## The share of N replaced by P at which BN (wurtzite) reaches a given mean nearest-neighbour distance

The question here is what share of N replaced by P brings the mean nearest-neighbour distance of BN (wurtzite) to 1.5353 Å, within 0.0200 Å. Runs with LDA in GPAW are used to find it. The data set contains runs for 0, 25, 50, 75 and 100 %, and for no other settings.

A first run is made at 75 %. It gives 1.7672 Å.
The result lies above the target. To learn which way to go, a second run is made at 25 %, giving 1.6138 Å.
That moved toward the target without reaching it. Going further, to 0 %, gives 1.5475 Å.
Since this falls within the tolerance, the search is complete.